The share of P replaced by N is sought at which the shear modulus of Ga5AsP4 (Cm) comes to 62.88 GPa (tolerance 1.00 GPa). Method: PET-MAD-S 1.6 in UPET 0.3.1. Runs can be made at 25, 50, 75 and 100 % only.

A first run at 75 % yields 68.39 GPa.

Too high, so a probe at 50 % follows and gives 63.33 GPa. The result is close enough to 62.88 GPa, so the search is complete after two runs.